Finding the biaxial strain in the (001) plane at which MgNi3C (Pm-3m) has the desired mean nearest-neighbour distance

At what biaxial strain in the (001) plane does the mean nearest-neighbour distance of MgNi3C (Pm-3m) reach 2.030 Å, within 0.002 Å? This is determined by calculations with PBEsol in VASP. Runs can be carried out at the following settings only: -3, -2, -1 and 0 %.

Starting at 0 %, the result is 2.043 Å. The value obtained is too high. Physically, stretching a crystal usually moves its atoms apart. The search accordingly proceeds to -1 %, with a result of 2.029 Å. With 2.029 Å at -1 %, the target of 2.030 Å is met after two runs.